Using PBEsol in GPAW, we calculate the ionisation energy of 11 films with (11-20) faces that contain tin one by one until a value of 4.684 eV, within 0.020 eV, is found.

For each candidate, the band gap from earlier calculations is given below.

```
candidate	crystal structure	film	band gap (eV)
GeSnTe2(11-20)	C2/m	4.3 Å	0.457
SnPbTeSe(11-20)	R3m	8.7 Å	0.707
GeSn(11-20)	R-3m	6.5 Å, H-capped	0.827
Cd2SnTeSe2(11-20)	P3m1	8.4 Å	0.309
SiGeSn2(11-20)	R3m	4.2 Å, H-capped	1.646
SnPbSeS(11-20)	R3m	10.5 Å	0.405
MgSnSb2(11-20)	R3m	4.6 Å	0.844
SiGe3Sn2(11-20)	P3m1	4.2 Å, H-capped	1.704
Sn2TeSe(11-20)	R-3m	8.7 Å	0.499
GeSn2C(11-20)	R3m	3.9 Å	0.515
Ge3Sn2C(11-20)	P3m1	3.9 Å	0.380
```

Earlier results for films with (11-20) faces that contain tin show that those with a larger band gap mostly have a higher ionisation energy. This guides the choice of candidates.

As the first candidate, Ge3Sn2C(11-20) has an ionisation energy of 4.591 eV.

The value is too low. We therefore turn to GeSn2C(11-20), whose band gap is larger at 0.515 eV, and obtain 4.600 eV.

This is below the target, so a crystal with a larger band gap is next: SnPbTeSe(11-20), with 0.707 eV. It gives 4.609 eV.

Since the result falls short of the target, the next candidate has a larger band gap. This is MgSnSb2(11-20) (0.844 eV), which gives 5.099 eV.

Drawing a straight line through the last two points gives a band gap of about 0.728 eV for the target. GeSn(11-20), with 0.827 eV, is the nearest of those left and gives 4.670 eV.

This matches the target of 4.684 eV, so the search ends with this crystal.